The question is which of 10 films with (11-20) faces reaches an ionisation energy of 4.9 eV to within 0.2 eV. Candidates are calculated one after another with HISS in the unnamed plane-wave code. Geometries were taken from a prior relaxation with r2SCAN. Values of band gap from earlier calculations are given for all candidates in the table below.

```
candidate          crystal structure    film  band gap (eV)
MnNiF6(11-20)                    R-3   4.9 Å           3.24
CuSiAsS(11-20)                   R3m   7.5 Å           1.52
Al3InBAs5(11-20)                 R3m   7.9 Å           1.84
GaInF6(11-20)                    R-3  12.9 Å           6.73
ZnMoN2(11-20)               P6_3/mmc   4.3 Å           0.93
MgZn2N2(11-20)                 P-3m1   9.9 Å           2.12
Ca2SF2(11-20)                  P-3m1   9.7 Å           4.30
PbTe(11-20)                NiAs type  13.5 Å           1.05
Ga4BSb2As3(11-20)                R3m   6.0 Å           0.72
Al3GaP2N2(11-20)                P3m1   7.0 Å           2.79
```

Earlier results for films with (11-20) faces show that those with a larger band gap mostly have a higher ionisation energy. This guides the choice of candidates.

First to be calculated is MgZn2N2(11-20), with 5.2 eV. Since the value lies above the target, Al3InBAs5(11-20) is chosen for its smaller band gap of 1.84 eV. Its result is 5.8 eV. Against the rule of thumb, Al3InBAs5(11-20) lies further from the target than before. The band gap evidently does not decide the matter alone, and the search goes on. Since the value lies above the target, PbTe(11-20) is chosen for its smaller band gap of 1.05 eV. Its result is 4.9 eV. This crystal is therefore the one sought, and no further candidates are examined.